# Search over biaxial strain in the (010) plane for the target in-plane stress of YSc3AlN5 (Cm)

This search looks for the biaxial strain in the (010) plane at which the in-plane stress of YSc3AlN5 (Cm) comes to -3.27 GPa, within 0.40 GPa, using PBEsol in VASP. We can run calculations only at -1, -0.5, +0.5 and +1 %.

A first run at +1 % returns 3.48 GPa. Because more stretching needs more tensile stress, a result that is too high points to +0.5 % as the next setting. That run gives 1.83 GPa. The last two runs, joined by a straight line, point to roughly -1.05 %. At -1 %, the nearest available setting, the result is -4.17 GPa. The results at -1 % and +0.5 % lie on either side of the target. A run at -0.5 %, between them, yields -1.97 GPa. Between -1 % and -0.5 % there is no further setting, and the target of -3.27 GPa sits between their results. Neither is within the tolerance. The search reports -1 % as the closest, at -4.17 GPa, and estimates by a straight line that the target lies near -0.80 %.